The task is to find the share of Se replaced by S at which Tl3AsSe3 (R3m) has a mean nearest-neighbour distance of 2.6063 Å, within 0.0050 Å, using r2SCAN calculations in GPAW. Here the choice is restricted: a run can be set up at 0, 33.3, 66.7 and 100 %, but nowhere else.

A first calculation is made at 0 %. It returns 2.7279 Å.

With the first run at a limit of the range and its value too high, the remaining candidates all lie on one side. Trying 66.7 % next gives 2.6068 Å.

That is within the tolerance, so the search ends after two runs.